Tuning the minimum direct gap of Si2GeO6 (C222) through the biaxial strain in the (100) plane

To find the biaxial strain in the (100) plane that brings the minimum direct gap of Si2GeO6 (C222) to 6.55 eV within 0.02 eV, a series of HSE06@PBE calculations was run in GPAW. Before these calculations, the structures were relaxed using PBEsol. Calculations are, however, available only at -2, -1, 0, +1 and +2 %, so the answer must be drawn from these settings alone.

Starting at 0 %, one obtains 6.40 eV. To learn how the value responds, a second calculation is carried out at +1 %, the first having come out too low. It yields 6.29 eV. On a linear estimate, the target should be met at approximately -1.4 %. The closest setting on offer is -1 %, and there the result is 6.48 eV. A straight line through the last two runs reaches the target at about -1.7 %. The nearest available setting is -2 %, which gives 6.55 eV. The result lies within the tolerance, so no further runs are needed.